To find a substitution energy of 0.33 eV, within 0.07 eV, among 12 germanium-doped crystals, I ran PET-MAD-S 1.6 calculations in UPET for one candidate after another.

Earlier calculations provide the change in volume per atom for every candidate, as shown in the following table.

\begin{tabular}{lrrr}
\hline
candidate & crystal structure & defect & change in volume (\%) \\
\hline
ZnAg2SnS4 & I-4 & Ge-doped, cell of 32 atoms & -1.7 \\
Hf6NiSb2 & P-62m & Ge-doped, cell of 27 atoms & -1.3 \\
Al2AsP & P-4m2 & Ge-doped, cell of 32 atoms & 0.4 \\
CaSi & Cmcm & Ge-doped, cell of 32 atoms & 0.3 \\
Li2Ga2InAs & P3m1 & Ge-doped, cell of 36 atoms & 0.5 \\
PdPtSi2 & Pmn2\_1 & Ge-doped, cell of 32 atoms & 0.6 \\
Ga3SbAs2 & P3m1 & Ge-doped, cell of 36 atoms & -1.5 \\
Ga3SbP2 & P3m1 & Ge-doped, cell of 36 atoms & 0.9 \\
SrSi2 & P4\_332 & Ge-doped, cell of 24 atoms & 0.6 \\
In4SbP2N & P-4m2 & Ge-doped, cell of 32 atoms & 0.7 \\
PdRuSi4 & R-3m & Ge-doped, cell of 24 atoms & 0.8 \\
GaP & zinc blende & Ge-doped, cell of 32 atoms & 1.0 \\
\hline
\end{tabular}

The choice of the next candidate is guided by earlier results for germanium-doped crystals, in which a larger change in volume per atom mostly coincided with a higher substitution energy.

The first candidate is Ge-doped Ga3SbP2, with a calculated substitution energy of 1.34 eV. Since the result is above the target, I chose a crystal with a smaller change in volume per atom, namely Ge-doped CaSi (0.3 %), which gave -0.29 eV. Draw a straight line through the last two points. It reaches the target at a change in volume per atom of roughly 0.5 %. Ge-doped Li2Ga2InAs, at 0.5 %, is the closest match left. It gives 0.35 eV. This crystal is accordingly the one that was being looked for, and no further candidates need to be examined.